## Screening crystals that contain tin by maximum zone-centre phonon frequency without LO shift

Looking for a maximum zone-centre phonon frequency without LO shift of 284 cm⁻¹ within 30 cm⁻¹ among 9 crystals that contain tin, calculating one candidate at a time with SevenNet-l3i5 in SevenNet. From earlier calculations we already know the mean nearest-neighbour distance for every candidate. Here they are:

```
candidate   structure  mean nearest-neighbour distance (Å)
ZnCdSn2O4      P4/mmm                               2.4127
Ti2SnO6          C222                               1.8305
Ca2TiSnO6        Amm2                               2.0137
Cu5AuSn6        P-3m1                               2.6430
Ga2CdSnO6       P-6m2                               2.0434
Co2AuSn         P-6m2                               2.5114
Si2GeSn3N8         C2                               1.8255
ZnSnN2           P3m1                               2.0712
ZnCuSn2O4        P4mm                               2.0752
```

For crystals that contain tin, past results show mean nearest-neighbour distance and maximum zone-centre phonon frequency without LO shift mostly moving in opposite directions: a larger mean nearest-neighbour distance, a lower maximum zone-centre phonon frequency without LO shift. That steers the search.

We started with Si2GeSn3N8. Its maximum zone-centre phonon frequency without LO shift comes out at 886 cm⁻¹. The last result is above the target, so the search moves to a larger mean nearest-neighbour distance. Co2AuSn, with 2.5114 Å, gives 213 cm⁻¹. Going by a linear estimate, the target sits at a mean nearest-neighbour distance of about 2.4390 Å. We ran ZnCdSn2O4 (2.4127 Å), the closest left, and got 252 cm⁻¹. Too low, so we chose ZnCuSn2O4, with a smaller mean nearest-neighbour distance of 2.0752 Å. It gives 473 cm⁻¹. Stopping the search for now, with the target of 284 cm⁻¹ not reached. Based on the rule behind the search and the results in hand, the crystal would need a mean nearest-neighbour distance in the range 2.0752 Å to 2.4127 Å, and none of the remaining candidates is in that range. The closest value came from ZnCdSn2O4: 252 cm⁻¹.